The search concerns 10 crystals of space group C2/m. The aim is to find one with a formation energy of -2.8815 eV/atom ± 0.0400 eV/atom, calculating the candidates one at a time with RPA@r2SCAN in VASP 6.6.1. Relaxation of the structures was done separately, with HSE06, before the present calculations. Known values of mean atomic mass for the candidates are listed below.

```
candidate     mean atomic mass (u)
SiO2                          20.0
LaAlAu2O4                     78.0
LaAlCu2O4                     44.6
Al2GaInCu4O8                  38.8
Li2LaAlO4                     30.5
Mg2GeSnO6                     33.6
Sr2AgAuO4                     68.0
Mg2SiGeO6                     24.5
Mg2TiGeO6                     26.5
LaGaAu2O4                     83.3
```

Earlier results for crystals of space group C2/m show that those with a higher mean atomic mass mostly have a higher formation energy. This guides the choice. The calculation for Sr2AgAuO4, the first candidate, yields -1.6776 eV/atom. A value above the target calls for a lower mean atomic mass. The choice is SiO2, whose mean atomic mass is 20.0 u, and its result is -2.8934 eV/atom. This crystal fulfils the condition. The search ends after two runs.